### Selecting from films with (100) faces that contain sulfur by surface energy

Which of 12 films with (100) faces that contain sulfur has a surface energy of 0.716 J/m², within 0.030 J/m²? The surface energy is calculated for one candidate at a time with PBE in Quantum ESPRESSO.

From earlier calculations, the mean nearest-neighbour distance of every candidate is already known, as listed below.

| candidate | crystal structure | film | mean nearest-neighbour distance (Å) |
|---|---|---|---|
| CoMo2S4(100) | C2/m | 5.6 Å | 2.21 |
| Cs2S3(100) | Cmc2_1 | 15.7 Å | 2.63 |
| Cd3TeSeS(100) | Imm2 | 6.6 Å | 2.62 |
| Zn2CdS3(100) | I-4m2 | 3.9 Å | 2.31 |
| Zn5TeS4(100) | I-4m2 | 6.0 Å | 2.34 |
| Cd3Te2S(100) | I-4m2 | 4.5 Å | 2.64 |
| BaS2(100) | Cmmm | 8.6 Å | 2.44 |
| Pb6SeS5(100) | C2/m | 12.8 Å | 2.79 |
| RuCS(100) | Pmn2_1 | 5.7 Å | 1.85 |
| LaCuSO(100) | P4/nmm | 6.0 Å | 2.27 |
| In2SeS(100) | Pmn2_1 | 8.2 Å | 2.54 |
| MnCdS2(100) | Pmn2_1 | 4.1 Å | 2.38 |

In earlier results for films with (100) faces that contain sulfur, those with a larger mean nearest-neighbour distance were mostly the ones with a lower surface energy. This is used to pick the next candidate. A first calculation, for MnCdS2(100), yields a surface energy of 0.331 J/m². Since the result is too low, the next candidate has a smaller mean nearest-neighbour distance. CoMo2S4(100), with 2.21 Å, gives 2.366 J/m². Next is Zn5TeS4(100), with a mean nearest-neighbour distance of 2.34 Å, closest among the remaining candidates to the estimate of 2.35 Å from a straight line through the last two results. It gives 0.368 J/m². Linear estimate from the last two results: a mean nearest-neighbour distance of about 2.32 Å. Nearest among those left is Zn2CdS3(100) with 2.31 Å. Its result is 0.296 J/m². With Zn2CdS3(100), the result moved away from the target, so factors other than the mean nearest-neighbour distance play a part. The search goes on. Since the result is too low, the next candidate has a smaller mean nearest-neighbour distance. LaCuSO(100), with 2.27 Å, gives 0.742 J/m². With this crystal found, the search is complete after five runs.